Search among crystals that contain sulfur for a given minimum direct gap

Search among 10 crystals that contain sulfur for a minimum direct gap of 2.780 eV, within 0.090 eV. Each candidate is calculated separately with PBE+U, using SIESTA 5.4.2.

The table gives the mean nearest-neighbour distance of the candidates, taken from earlier calculations.

```
candidate  structure  mean nearest-neighbour distance (Å)
Ge2SnS2O4         P1                                1.923
WSO6            P4mm                                1.627
Ta3VS10         Amm2                                2.251
Na2H2SO           Pm                                1.564
TiGe2S2O4         P1                                1.900
ZrGe2S2O4         P1                                1.911
ZrHf2TiS8        I-4                                2.451
Mg2CrSO8        Amm2                                1.660
Li2H2SO           Pm                                1.444
NbVS5         Pmn2_1                                2.210
```

In earlier results for crystals that contain sulfur, the mean nearest-neighbour distance and the minimum direct gap mostly move in opposite directions: a larger mean nearest-neighbour distance, a smaller minimum direct gap. This trend guides the search among the candidates.

TiGe2S2O4 is calculated first and gives 2.336 eV. Too low, so a smaller mean nearest-neighbour distance is chosen: Mg2CrSO8, at 1.660 Å. Result: 2.745 eV. The result is within the tolerance, so this is the crystal that was looked for.